### AlIn5P6 (Cm): strain along [001] under uniaxial stress required for a given mean nearest-neighbour distance

Problem: at which strain along [001] under uniaxial stress does the mean nearest-neighbour distance of AlIn5P6 (Cm) reach 2.485 Å, within 0.001 Å? Calculations with r2SCAN in VASP 6.6.1 answer this. Admissible settings: -1.5, 0, +1.5 and +3 %. No intermediate values can be computed.

First run: +3 %, result 2.497 Å. The value so far is too high. Since stretching a crystal usually moves its atoms apart, the next run uses 0 %. It gives 2.489 Å.

A straight line through the last two runs reaches the target at about -1.5 %. The nearest available setting is -1.5 %, which gives 2.486 Å. The result lies within the tolerance, and the search stops here, after three runs.